At which share of V replaced by Cr does the mean nearest-neighbour distance of CsVF4 (P-62m) reach 2.088 Å, within 0.001 Å? We answer this with calculations using PBEsol in the unnamed code. Runs are available at 0, 33.3, 66.7 and 100 % and at no other settings.

We start at 0 % and get 2.108 Å. The value from the first run, made at the end of the range, is too high. The remaining settings all lie on one side, so 66.7 % comes next. It yields 2.091 Å. The last step went the right way but not far enough, so we go further, to 100 %. This gives 2.088 Å. This result is close enough to the target, so the search stops after three runs.

Below is the full list of runs from the steps above, kept in the order in which they were made.

```
share replaced (%)  mean nearest-neighbour distance (Å)
0                                                 2.108
66.7                                              2.091
100                                               2.088
```